# Finding the strain along [1-100] under uniaxial stress at which FeNi (WC type) reaches a given mean nearest-neighbour distance

I looked for the strain along [1-100] under uniaxial stress at which the mean nearest-neighbour distance of FeNi (WC type) comes to 2.437 Å, within 0.001 Å, using EAM in LAMMPS. Runs are possible only at -2.4, -1.6, -0.8 and 0 %.

At −1.6 %, the first run gives 2.441 Å.

The value so far is too high. Since stretching a crystal usually moves its atoms apart, the next run was −2.4 %, which gave 2.438 Å.

That is within the tolerance of the target, so the search ends here.